My aim was a crystal with an effective electron mass of 0.09 mₑ, within 0.01 mₑ, chosen from 10 crystals that contain indium. I calculated each candidate's effective electron mass in turn with r2SCAN in VASP 6.6.1.

I started from earlier calculations, which provide the band gap of every candidate, as listed below.

\begin{tabular}{lrr}
\hline
candidate & structure & band gap (eV) \\
\hline
La2Sc8AlInN12 & C2/m & 0.99 \\
In5As2P3 & C2 & 0.64 \\
In6AsP5 & Cm & 0.84 \\
GaInN2 & Pmc2\_1 & 0.84 \\
YAlIn2N4 & Pmm2 & 0.70 \\
AlGaIn2S6 & R3 & 1.43 \\
Sc3InN4 & P2\_1/m & 1.22 \\
In2Si2O7 & Fd-3m & 2.65 \\
In2Ag2Te3Se & C2 & 0.47 \\
InAlN2 & R3m & 1.24 \\
\hline
\end{tabular}

Among crystals that contain indium, earlier results suggest that a larger band gap mostly goes with a larger effective electron mass. That gave me a way to choose. The first candidate is In2Ag2Te3Se, and its effective electron mass comes out as 0.06 mₑ. The result is below the target, so I picked In5As2P3, whose band gap is larger at 0.64 eV. It gives 0.05 mₑ. The result for In5As2P3 moved away from the target, against the rule of thumb, so the band gap is not all that counts. I carried on with the search. Falling short of the target, I turned to a crystal with a larger band gap, GaInN2 at 0.84 eV. It gives 0.10 mₑ. This crystal fits the target of 0.09 mₑ, and I stopped there after three runs.